Which of the crystals that contain lithium has the required formation energy

The task is to find a crystal with a formation energy of -0.7474 eV/atom, within 0.1000 eV/atom, among 14 crystals that contain lithium. The formation energy of each candidate is computed separately with revPBE in GPAW. The table lists the volume per atom of every candidate, taken from earlier calculations.

```
candidate	structure	volume per atom (Å³)
LiBeAs	P6_3/mmc	16.175
LiTaO3	C2/c	12.858
LiAgO	P4/mmm	12.934
NaLiMg2Pd2H6	P-3m1	12.314
Li2TaNbO6	R3	11.153
Li2TaPO6	R3	9.364
Ba2NaLiPd2H6	P-3m1	16.223
Li2TaSbO6	R3	10.987
LiPt5	P6/mmm	18.152
LiInTe2	P-4m2	34.987
Li2Y2MgSn	P-6m2	25.101
Li2Ga	P6_3/mmc	17.007
LiTaO3	R-3	11.956
LiTaO3	R3c	11.163
```

Earlier results for crystals that contain lithium show that those with a larger volume per atom mostly have a higher formation energy. This guides the choice of the next candidate.

A first calculation, for Li2TaPO6, yields a formation energy of -2.0921 eV/atom.

This is too low, so a crystal with a larger volume per atom is tried next: LiPt5, whose volume per atom is 18.152 Å³. It gives -0.1269 eV/atom.

Linear estimate from the last two points: a volume per atom of about 15.377 Å³. The closest remaining candidate is LiBeAs, at 16.175 Å³, which gives -0.4466 eV/atom.

Drawing a straight line through the last two points gives a target volume per atom of about 14.315 Å³. The candidate closest to this is LiAgO, with 12.934 Å³. It yields -0.8144 eV/atom.

This is the required crystal. The search took four runs.